**Reaching a target Fermi velocity in Os (hcp) through the pressure**

The question is at which pressure the Fermi velocity of Os (hcp) reaches 8.261 ×10⁵ m/s, within 0.008 ×10⁵ m/s. I answered it with LDA calculations in Quantum ESPRESSO 7.5. Only 0, 2.5, 5 and 7.5 GPa are available as settings for the runs.

Starting at 0 GPa, the result is 8.202 ×10⁵ m/s. The opening run was at the limit of the settings and gave too low a value. All other settings are therefore on the same side, and 5 GPa came next. It returned 8.316 ×10⁵ m/s. Drawing a straight line through the last two results gives roughly 2.6 GPa. The next run is at 2.5 GPa, the nearest available setting, and gives 8.259 ×10⁵ m/s. That is within the tolerance, so the search stops here.